**Screening crystals of space group R-3m by band gap**

The target is a band gap of 1.98 eV, with a tolerance of 0.09 eV. We compute candidates from 11 crystals of space group R-3m one after the other, using LAK in VASP 6.6.1. Before these calculations, we relax the crystal structures with PBEsol.

We start from the mean atomic mass, which is known for all candidates:

```
candidate       mean atomic mass (u)
Sc2AlInN4                      35.97
Sc3InN4                        38.21
Ba2SrZr2Nb2O12                 48.55
Y4GaSb                         91.18
GaInN2                         53.14
Ta2Nb2WB5                      78.56
ScGaN2                         35.67
GaIn3Cd2O8                     54.79
K4ZnAs2                        53.09
YHf2                          148.63
Rb4Au7Sn2                     150.62
```

Among crystals of space group R-3m, a higher mean atomic mass has mostly gone together with a smaller band gap in earlier results, and the search makes use of this. For Ta2Nb2WB5, the first candidate, we obtain a band gap of 0.00 eV. Too low. Next comes ScGaN2, with a lower mean atomic mass of 35.67 u. We obtain 2.13 eV. A straight line through the last two results puts the target at a mean atomic mass of about 38.69 u. Among the remaining candidates Sc3InN4 comes nearest (38.21 u), and it gives 1.27 eV. Since the result is too low, we go to a lower mean atomic mass: Sc2AlInN4, at 35.97 u, gives 2.04 eV. This crystal matches the target of 1.98 eV, and the search stops after four runs.